The target is a band gap of 0.662 eV, within 0.060 eV, among 12 crystals that contain cadmium. Each candidate is calculated in turn with HSEsol, using VASP. The crystal structures had been relaxed with LDA before these calculations. The mean atomic mass of each candidate is already known:

| candidate | mean atomic mass (u) |
|---|---|
| Zn5CdSe3S3 (Cm) | 64.37 |
| Cd4HgSeS4 (I-4m2) | 85.74 |
| CdTe (rock salt) | 120.00 |
| Cd2TeSe (P3m1) | 107.85 |
| CdHgSeS (R3m) | 106.01 |
| HgCdSe2 (P-4m2) | 117.74 |
| Zn5CdTeSe3S2 (Cm) | 72.33 |
| MgZnCdHg3Te6 (P1) | 130.79 |
| Mg2CdO3 (P-3m1) | 34.84 |
| Mg2CdHg2S5 (I-4m2) | 72.25 |
| ZnCd2Hg3Te6 (Cm) | 138.13 |
| CsCd4As3 (P4/mmm) | 100.91 |

For crystals that contain cadmium, earlier results show that the band gap is mostly smaller where the mean atomic mass is higher. This rule guides which candidate comes next.

1. For Mg2CdHg2S5, the first candidate, the calculation gives 1.916 eV.
2. Too high a value calls for a higher mean atomic mass. The candidate Cd2TeSe, with 107.85 u, is calculated next and gives 1.036 eV.
3. Joining the two latest results by a straight line points to a mean atomic mass of roughly 122.98 u. CdTe, with 120.00 u, is nearest among those left and yields 0.000 eV.
4. Linear estimate: a mean atomic mass near 112.24 u. The closest remaining candidate is HgCdSe2, at 117.74 u, with a result of 0.617 eV.

With 0.617 eV, HgCdSe2 meets the target of 0.662 eV. The search took four runs.